This section follows a search for the biaxial strain in the (0001) plane that brings the mean nearest-neighbour distance of Si7Ge (R3m) to 2.364 Å, with a tolerance of 0.001 Å, based on MACE-MPA-0 runs in MACE 0.3.16. Runs are available at -2.25, -1.5, -0.75 and 0 % and at no other settings, which means the setting in question can only be one of these.

A first calculation at 0 % yields 2.370 Å. It is known that stretching a crystal usually moves its atoms apart. With the current value too high, this pointed the search toward −0.75 %, and the run there gave 2.365 Å. The result is within the tolerance of the target, which concludes the search.